For Si2Ge3Sn (P3m1), I searched for the pressure that sets its mean nearest-neighbour distance to 2.4230 Å, within 0.0020 Å, using PET-MAD-S 1.6 in UPET. The settings available to me were limited to 0, 1, 2 and 3 GPa.

The first calculation, at 3 GPa, comes out at 2.4042 Å. So far the value was too low. It is well established that pressure usually brings the atoms closer together, so the next setting to try was 2 GPa, and it gave 2.4137 Å. Drawing a straight line through the last two results, I expect the target near 1.0 GPa. I ran the closest available setting, 1 GPa, and got 2.4239 Å. This is within the tolerance, so the search is over.